Exercise: at which share of Se replaced by S does the lattice parameter a of Cd5PbTeSe5 (Cm) reach 14.490 Å, within 0.010 Å? We answer this with calculations using PBEsol in VASP 6.6.1. The runs can be done at 0, 40, 60, 80 and 100 %. No other settings are possible.

We start at 80 %. The result is 14.514 Å. This is too high. One run does not show which way to go. So a second run is made at 40 %. It gives 14.729 Å. The last step went the wrong way. So the next run is at 100 %, on the other side. It gives 14.458 Å. The search ends without a match. The results for 80 % and 100 % lie on either side of 14.490 Å. Both miss the tolerance. We report 80 %, which comes closest with 14.514 Å. Drawing a straight line between the two results gives about 89 % for the target.